Finding the pressure that gives ZnCu2PbSe4 (I-4) a target maximum zone-centre phonon frequency without LO shift

The task is to find the pressure that gives ZnCu2PbSe4 (I-4) a maximum zone-centre phonon frequency without LO shift of 234 cm⁻¹, to within 2 cm⁻¹. The runs use PBEsol in the unnamed code. Calculations are available only at the following settings: 0, 2, 4 and 6 GPa.

The first run, at 6 GPa, gives 248 cm⁻¹. Starting at an extreme setting gave a value above the target. The remaining candidates therefore all lie on one side, and 2 GPa is tried next. The result is 221 cm⁻¹. From the last two runs, a linear estimate gives about 3.9 GPa. The closest available setting, 4 GPa, yields 235 cm⁻¹. Here the result meets the tolerance, and the search ends.